The target is a mean nearest-neighbour distance of 2.14 Å for Ba2LaTaO6 (R-3), with an accepted deviation of 0.01 Å. The required pressure is found from a series of PBE calculations in VASP 6.6.1. Runs are restricted to the settings 0, 4, 8 and 16 GPa.

A first calculation at 0 GPa yields 2.21 Å. The value obtained so far is too high. Since pressure usually brings the atoms closer together, the next run is made with 4 GPa, which gives 2.19 Å.

A linear estimate places the target at about 14.0 GPa. Since 16 GPa is the nearest setting available, the next run is made there, with a result of 2.14 Å. The search therefore ends, the target of 2.14 Å having been reached within the tolerance after three runs.